Target: a volume per atom of 18.50 Å³ for HfTiO4 (Pmc2_1), with a tolerance of 0.04 Å³. We vary the biaxial strain in the (100) plane and calculate each case with PBEsol in the unnamed code. The settings we can actually compute are -1.5, -0.75, 0, +0.75 and +1.5 %, and no others.

Run one, at -0.75 %: 18.08 Å³. The current value is too low, and stretching a crystal usually gives it more volume. So the next run uses +0.75 %. The result is 18.52 Å³.

The result matches 18.50 Å³ within the tolerance, which ends the search after two runs. Between the runs, a setting of about +0.682 % would hit 18.50 Å³ exactly.